**Search over strain along [001] under uniaxial stress for a target density in AgMo (Cmmm)**

The question is at which strain along [001] under uniaxial stress the density of AgMo (Cmmm) reaches 10.756 g/cm³, within 0.008 g/cm³. Calculations with PBEsol in GPAW answer it. Runs are available only at -2, -1, 0, +1 and +2 %.

The first run, at 0 %, gives 10.794 g/cm³. The last result was too high. The next setting was chosen on the side indicated by a known effect. That effect is that stretching a crystal usually lowers its density. With +2 %, the value is 10.726 g/cm³. A straight line through the last two runs reaches the target at about +1.1 %. The nearest available setting is +1 %. It gives 10.753 g/cm³. The value 10.753 g/cm³ at +1 % lies within the tolerance. The target of 10.756 g/cm³ is reached.